We want to find, among 13 crystals that contain sulfur, a crystal with a volume per atom of 14.8 Å³, allowing 0.7 Å³ either way. The volume per atom is calculated one candidate after another with PBE in VASP.

For each candidate we already know the mean atomic mass, as shown in the following table.

\begin{tabular}{lrr}
\hline
candidate & structure & mean atomic mass (u) \\
\hline
HfWS8 & P422 & 61.9 \\
NaBiS2 & Cmmm & 74.0 \\
Mg8Te3Se4S & P3m1 & 57.8 \\
CoCu2SnS4 & I-42m & 54.1 \\
Rb4MoSe2S2 & Cmm2 & 73.3 \\
Pb2AsPS6 & C2/m & 71.3 \\
Cd2Pb2Te2SeS & Pm & 125.7 \\
Cu2SO & R-3m & 43.8 \\
Fe4Te7S & R3 & 95.7 \\
SrSnS3 & R3m & 60.5 \\
La2SnPbS6 & I4/m & 79.6 \\
NaBiSeS & I4\_1md & 85.8 \\
Na8SO3 & Pm-3m & 22.0 \\
\hline
\end{tabular}

Among crystals that contain sulfur, earlier results show that a higher mean atomic mass mostly goes with a larger volume per atom. This trend helps us decide which candidate to try next. The first candidate is Pb2AsPS6, and its volume per atom comes out as 21.6 Å³. We are above the target and therefore move to a lower mean atomic mass. For Cu2SO, at 43.8 u, we find 11.9 Å³. If the last two results are joined by a straight line, the target falls at a mean atomic mass of about 52.0 u. The remaining candidate closest to this is CoCu2SnS4, with 54.1 u, and we find 19.7 Å³. We now check whether any candidate remains worth computing. The results collected so far, interpreted through the rule that guided the search, indicate that the wanted crystal has a mean atomic mass between 43.8 u and 54.1 u. Among the untried candidates there is none with a mean atomic mass in that range, so the search for 14.8 Å³ ends here after three runs. The closest value we reached was 11.9 Å³, belonging to Cu2SO.